Films that contain platinum: selection by ionisation energy

Task: find which of 11 films that contain platinum has an ionisation energy of 6.632 eV, within 0.200 eV. The ionisation energy is calculated for one candidate at a time with r2SCAN in VASP.

The mean nearest-neighbour distance of each candidate is known from earlier calculations and is listed below.

| candidate | crystal structure | film | mean nearest-neighbour distance (Å) |
|---|---|---|---|
| K2PtC2(11-20) | P-3m1 | 10.2 Å | 2.0330 |
| PdPtAs4(001) | P2_1/c | 6.0 Å | 2.4041 |
| Cs2PtI6(111) | Fm-3m | 6.5 Å | 2.9772 |
| YPtBi(110) | half-Heusler | 11.9 Å | 2.8245 |
| Rb2PtC2(11-20) | P-3m1 | 5.5 Å | 2.0704 |
| PtSnSe(001) | P2_13 | 9.5 Å | 2.5034 |
| K2PtBr6(111) | Fm-3m | 18.3 Å | 2.7229 |
| Cs2PtC2(11-20) | P-3m1 | 11.5 Å | 2.1538 |
| Rb2PtI6(111) | Fm-3m | 6.4 Å | 2.9362 |
| Cs2PtBr6(110) | Fm-3m | 11.7 Å | 2.7685 |
| Cs2PtF6(110) | Fm-3m | 12.7 Å | 2.2092 |

For films that contain platinum, earlier results link a larger mean nearest-neighbour distance to a mostly higher ionisation energy. The next candidate is chosen on that basis. The first candidate is K2PtC2(11-20). Its ionisation energy comes out as 2.201 eV. Since the result is below target, Cs2PtBr6(110) is chosen for its larger mean nearest-neighbour distance of 2.7685 Å. It gives 6.599 eV. The search ends here with this crystal. Total: two runs.